The task here is to find the biaxial strain in the (110) plane at which the volume per atom of ScN (rock salt) comes to 11.01 Å³, within 0.02 Å³. We answer it by calculation with PET-OMAD-S in UPET. We are restricted to the settings -0.75, 0, +0.75 and +1.5 %, since these are the only ones for which calculations can be run.

We begin at 0 % and obtain 11.14 Å³.

The value so far is too high. Since stretching a crystal usually gives it more volume, the next setting lies on the side that corrects this, and it is -0.75 %. It gives 11.00 Å³. With this result inside the tolerance, the search is complete. It took two runs.